# Setting biaxial strain in the (0001) plane for a target minimum direct gap in Al2O3 (R-3c)

Which biaxial strain in the (0001) plane gives Al2O3 (R-3c) a minimum direct gap of 5.354 eV? The tolerance is 0.030 eV. Runs with PBE in Quantum ESPRESSO settle this. Each run must use one of the settings 0, +0.75, +1.5 and +2.25 %.

A first calculation at 0 % yields 5.793 eV.

The opening run used the extreme setting at one end. Its value lay above the target. The remaining candidates all lie on one side of it. Of these, +1.5 % comes next. It yields 5.352 eV.

The tolerance is met. The search is complete after two runs.